This memo reports a search for the biaxial strain in the (0001) plane at which AlIn4P5 (R3m) has a density of 4.40 g/cm³, to within 0.01 g/cm³. All runs use PET-OMat-S in UPET. Runs are available only at -3, -2, -1 and 0 %.

The first run, at 0 %, gives 4.22 g/cm³. The value so far is too low. Since stretching a crystal usually lowers its density, the next run moves to -1 %, which gives 4.28 g/cm³. From the last two points, a linear estimate places the target at about -3.0 %. The run at -3 %, the closest setting, returns 4.41 g/cm³. The result meets the target (4.40 g/cm³) within tolerance. Search complete.